The aim was a density of 10.515 g/cm³ for Fe4Co2NiPt (C2/m), to within 0.030 g/cm³, by adjusting the biaxial strain in the (001) plane. The calculations used PET-OMat-S in UPET 0.3.1. It should be said that the calculations are restricted to -2, -1, 0, +1 and +2 %.

At 0 %, the calculation gives 10.298 g/cm³. Because stretching a crystal usually lowers its density, and the current value is too low, the appropriate next step is -1 %. The run there gives 10.447 g/cm³. Going further in the same direction, at -2 %, the result was 10.617 g/cm³. The search ends without a suitable setting. The target of 10.515 g/cm³ lies between the results for -2 % and -1 %, which are neighbouring settings, but neither result falls within the tolerance. The closer of the two is -1 %, with 10.447 g/cm³. A linear interpolation between the two results reaches the target at roughly -1.4 %.